Finding the strain along a shortest lattice vector under uniaxial stress that gives As2Se3 (single layer) the wanted ionisation energy

Goal: an ionisation energy of 5.22 eV for As2Se3 (single layer), within 0.01 eV, by tuning the strain along a shortest lattice vector under uniaxial stress. Calculations: HSE06+D3(BJ) in VASP. The structures are not relaxed at this level. I took them from an LDA relaxation done beforehand. For this, I am restricted to runs at -2.4, -1.2, 0, +1.2 and +2.4 %.

First setting tried: 0 %. Result: 5.40 eV. The value is above the target. To find out which way to move, I ran -1.2 %, which gives 5.33 eV. Drawing a straight line through the last two points puts the target near -3.1 %. At -2.4 %, the nearest available, the result is 5.22 eV. Good enough: the result is within tolerance, and I made three runs in total.